## Which biaxial strain in the (001) plane gives La2Co3 (Cmce) the wanted maximum atomic spin moment

The aim was to find the biaxial strain in the (001) plane at which the maximum atomic spin moment of La2Co3 (Cmce) reached 0.941 μB, within 0.006 μB. Calculations with PBE in VASP were used. Runs were possible only at -1, 0, +1 and +2 %.

Run 1 was made at 0 % and gave 0.914 μB. The value was below the target. With a single run the direction was unknown, so a second run followed at −1 %, giving 0.944 μB.

As this lay within the tolerance, the search stopped here, having used two runs. Interpolating between runs, exactly 0.941 μB would have been reached at about −0.90 %.